### Identifying, among crystals that contain aluminium, a crystal with a specified bulk modulus

Among 9 crystals that contain aluminium, a crystal is sought with a bulk modulus of 96 GPa, within a tolerance of 2 GPa. The bulk modulus of each candidate is calculated in turn with PBE, using GPAW.

The volume per atom of each candidate is known from earlier calculations and is listed below.

| candidate | structure | volume per atom (Å³) |
|---|---|---|
| Li2AlBS4 | I-4 | 17.7 |
| Al3Co | P4/mmm | 14.2 |
| AlGaBi2 | P-4m2 | 33.3 |
| AlGa3Bi2As2 | Cm | 28.3 |
| AlFe2W | Heusler | 12.6 |
| Al4AsP3 | Pm-3m | 16.9 |
| AlGa2Sb2As | Imm2 | 27.8 |
| Al2SbP | P3m1 | 25.2 |
| AlInAs2 | P-4m2 | 26.3 |

Among crystals that contain aluminium, a larger volume per atom has in earlier results mostly gone together with a lower bulk modulus. The search draws on this tendency.

Al3Co is calculated first and gives 106 GPa.

This result is too high, so a crystal with a larger volume per atom is taken next: Li2AlBS4, with a volume per atom of 17.7 Å³. It gives 57 GPa.

Drawing a straight line through the two most recent results, the target corresponds to a volume per atom of approximately 14.9 Å³. The closest remaining candidate is Al4AsP3, at 16.9 Å³, which gives 96 GPa.

Accordingly, this is the crystal that was looked for, and no further candidates need be examined.